Which biaxial strain in the (0001) plane gives Ti2AlC (P6_3/mmc) the volume per atom we want?

In this exercise, we look for the biaxial strain in the (0001) plane at which Ti2AlC (P6_3/mmc) has a volume per atom of 13.728 Å³, to within 0.030 Å³. The calculations use CHGNet 0.3.0 in the chgnet package. Keep in mind that runs exist for -1.5, 0, +1.5 and +3 % only.

At +1.5 %, the first calculation gives 14.174 Å³.
So far the value is too high. Since stretching a crystal usually gives it more volume, the next run uses 0 %, which gives 13.946 Å³.
A linear estimate based on the last two runs points to about -1.4 %. We take the nearest available setting, -1.5 %, which gives 13.718 Å³.
That is close enough to the target of 13.728 Å³, and we stop after three runs.